## Screening crystals that contain arsenic for a target density

The aim is to find which of 12 crystals that contain arsenic has a density of 3.875 g/cm³, to within 0.100 g/cm³. The density is calculated for one candidate at a time with WC in SIESTA 5.4.2.

The mean atomic mass of each candidate is already known and is listed below.

| candidate | structure | mean atomic mass (u) |
|---|---|---|
| Li3As | P6_3/mmc | 24 |
| AlGa3As3P | Cm | 61 |
| AlInSbAs | Pm | 85 |
| GaIn4AsP4 | R3m | 73 |
| Al2Ga3InAs5P | Cm | 65 |
| AlIn7As8 | Pmm2 | 89 |
| LiBeAs | P4/nmm | 30 |
| Al5InAs5P | Cm | 55 |
| Al2Ga3InAs4N2 | Cm | 59 |
| GaIn5SbAs4P | Cm | 91 |
| Al2GaAsP2 | Imm2 | 43 |
| NaMgAs | P4/nmm | 41 |

The choice is guided by earlier results for crystals that contain arsenic: in these, the density is mostly higher where the mean atomic mass is higher. GaIn5SbAs4P is tried first and gives 5.371 g/cm³. As the result is too high, the search moves to a lower mean atomic mass, choosing Al5InAs5P (55 u). This gives 3.832 g/cm³. That matches the target of 3.875 g/cm³, and the search stops after two runs.